For 11 crystals that contain cadmium, the question is which one has a minimum direct gap of 0.60 eV, give or take 0.07 eV. The minimum direct gap of each candidate is calculated in turn with r2SCAN in VASP. The geometries come from an earlier relaxation with PBE.

Below, each candidate is shown with its mean atomic mass, which is available in advance.

| candidate | structure | mean atomic mass (u) |
|---|---|---|
| ZnCdSn2O6 | R3 | 51.12 |
| MgZn3CdO5 | R3m | 41.28 |
| MgCd2Te3 | P3m1 | 105.32 |
| Mg3CdO4 | Cm | 31.17 |
| Mg2Cd3SeS4 | R3m | 59.31 |
| KScCd2F8 | Cm | 38.40 |
| Cd4SiSnO8 | P2/m | 51.74 |
| Cd2SeS | R-3m | 83.96 |
| CdSb | Pbca | 117.09 |
| HfAl2CdO6 | P-3m1 | 44.09 |
| MgCdTe2 | P3m1 | 97.98 |

Guided by earlier results for crystals that contain cadmium, the search assumes that a higher mean atomic mass mostly means a smaller minimum direct gap.

The search begins with Mg3CdO4, which gives 2.29 eV. Too high. The search turns to Cd2SeS, whose mean atomic mass of 83.96 u is higher, and finds 0.34 eV. Since the value is below the target, a candidate with a lower mean atomic mass is chosen: Mg2Cd3SeS4, at 59.31 u. Its result is 1.45 eV. No crystal was found. The search rule, together with the values computed so far, places the wanted mean atomic mass between 59.31 u and 83.96 u. None of the candidates not yet computed lies in this window. For reference, the nearest result was that of Cd2SeS: 0.34 eV.